**The share of Sn replaced by Pb that gives SnTe (rock salt) a chosen Debye temperature**

The target is a Debye temperature of 192.45 K for SnTe (rock salt), within 2.00 K. The setting to vary is share of Sn replaced by Pb. Each run uses PBE in VASP. The settings at which a calculation may be performed are restricted to 0, 25, 50, 75 and 100 %.

The search begins at 100 %. There the value is 174.96 K. The first run used a setting at one end of the range. Its result was too low. Only settings on one side remain. The next run uses 75 %. It gives 183.33 K. Draw a straight line through the last two results. It meets the target near 48 %. The closest setting is 50 %, which gives 193.12 K. The value is close enough to the target. No further runs are needed.